Search over biaxial strain in the (0001) plane for Si5PbN8 (R-3m). Goal: minimum optical phonon frequency = 118 cm⁻¹ within 1 cm⁻¹. Runs: r2SCAN, the unnamed code. Runs are available only at 0, +1.5, +3 and +4.5 %.

Run 1, at +1.5 %: 125 cm⁻¹. Above target, direction unknown from one point. Second run at 0 % gives 128 cm⁻¹. A line through the last two results gives about +5.0 %. Nearest setting is +4.5 %, result 117 cm⁻¹. This is within the tolerance around the target of 118 cm⁻¹, so the search ends here after three runs.